Among 15 crystals that contain aluminium, the search looks for one whose formation energy comes to −0.1872 eV/atom, give or take 0.0300 eV/atom, calculating candidates one by one with PBEsol in VASP 6.6.1. Earlier calculations already provide the volume per atom of each candidate, listed in the table below.

| candidate | volume per atom (Å³) |
|---|---|
| AlInB4N6 (Cm) | 7.907 |
| Y2Al3GaIn2O12 (R3) | 11.039 |
| Nb4ZnAl6Ag2Si3 (Pmm2) | 15.475 |
| Al8Cu2PtIr (P422) | 15.127 |
| Li3AlGa2S6 (C2/m) | 15.947 |
| Al4Ni (I4/mmm) | 14.446 |
| AlGa3SbAs3 (P3m1) | 24.293 |
| AlInCo4B4 (Cmmm) | 9.478 |
| AlAs (Cmcm) | 18.075 |
| AlRh (NiAs type) | 13.779 |
| Al2FeCo3 (P-3m1) | 11.155 |
| AlIn4As3P2 (C2) | 25.852 |
| CaAlCuSb2 (P3m1) | 25.354 |
| Al2InAuP4 (Pmm2) | 21.608 |
| Al4Co3 (Cm) | 12.678 |

Past results for crystals that contain aluminium suggest that a larger volume per atom mostly comes with a higher formation energy. The search leans on that tendency when picking candidates.

The first candidate is Al8Cu2PtIr, and its formation energy comes out at −0.4491 eV/atom. The value lies below the target. A larger volume per atom is needed, and AlAs, with 18.075 Å³, gives −0.2344 eV/atom. Since the value is below the target, the search moves to a crystal with a larger volume per atom, namely Al2InAuP4 (21.608 Å³), which gives −0.2060 eV/atom. That falls inside the tolerance, so this is the crystal the search set out to find.